The aim is to find, among 8 crystals of space group I-4, one with a minimum direct gap of 3.689 eV to within 0.200 eV. Each candidate was calculated in turn with rSCAN in GPAW. Before the calculations, the structures were relaxed using r2SCAN. Known values of the mean atomic mass for the candidates are as follows.

| candidate | mean atomic mass (u) |
|---|---|
| ZnCuAgGeS4 | 54.71 |
| BeSeO4 | 25.33 |
| Ga2CdSe4 | 81.11 |
| TiZnCuAgS4 | 51.61 |
| BeSO4 | 17.51 |
| ZnCuAgSiS4 | 49.14 |
| ZnCuAgSnS4 | 60.47 |
| Cu2ZnSnS4 | 54.93 |

Earlier results for crystals of space group I-4 suggest that the minimum direct gap is mostly smaller where the mean atomic mass is higher, and the search uses this as a guide. For BeSeO4, the first candidate, the minimum direct gap is 5.518 eV. The result is above the target, so we moved to TiZnCuAgS4, whose mean atomic mass is higher at 51.61 u. It gives 1.136 eV. The value is too low, so the next candidate, ZnCuAgSiS4, has a lower mean atomic mass (49.14 u). It yields 1.515 eV. No crystal was found. On the evidence gathered and the rule steering the search, the mean atomic mass ought to lie between 25.33 u and 49.14 u, and no untried candidate has a mean atomic mass in that range. The best result was BeSeO4's, at 5.518 eV.